This example asks at which strain along [001] under uniaxial stress the volume per atom of Si6SnC (P-42m) equals 18.52 Å³, to within 0.01 Å³. We answer it by calculations in SIESTA 5.4.2 with LDA. Calculations are available only at the following settings: 0, +0.75, +1.5 and +2.25 %.

The search begins at 0 %, where the result is 18.36 Å³. The value so far is too low. Since stretching a crystal usually gives it more volume, the next setting should lie on the side this indicates, so we try +0.75 %. It gives 18.41 Å³.

A straight line through the last two runs reaches the target at about +2.40 %. The nearest available setting is +2.25 %, which gives 18.52 Å³. The result lies within the tolerance, so no further runs are needed.